This section searches 12 crystals that contain selenium for a minimum direct gap of 2.711 eV within 0.100 eV. Each candidate is calculated in turn with HSE06 in VASP.

The following table shows the formation energy of each candidate, taken from earlier calculations.

```
candidate            formation energy (eV/atom)
Cu2GePbSe2S2 (C2)                        -0.398
Cu2ZnSnSe4 (I-4)                         -0.533
ZnBeSe2 (I-42d)                          -0.893
ZnGaAgSe3 (Cm)                           -0.658
ZnAl4As4Se (R3m)                         -0.682
Mg2Zn3Se4S (R3m)                         -1.102
MgZn3Se4 (Cm)                            -0.995
Mg6SeS5 (P-62m)                          -1.510
Al3CuAs2Se2 (P-4m2)                      -0.719
GaCdSbSe (R3m)                           -0.490
MgGeSe3 (R-3)                            -0.561
Li3NbTe3Se (R3m)                         -0.891
```

The choice follows a trend from earlier results for crystals that contain selenium: where the formation energy is higher, the minimum direct gap is mostly smaller. Our first calculation, for GaCdSbSe, gives a minimum direct gap of 0.888 eV. Since the result is too low, the next candidate has a lower formation energy. We choose Mg2Zn3Se4S (-1.102 eV/atom) and obtain 2.743 eV. The result matches the target within the tolerance, which identifies this crystal as the one sought.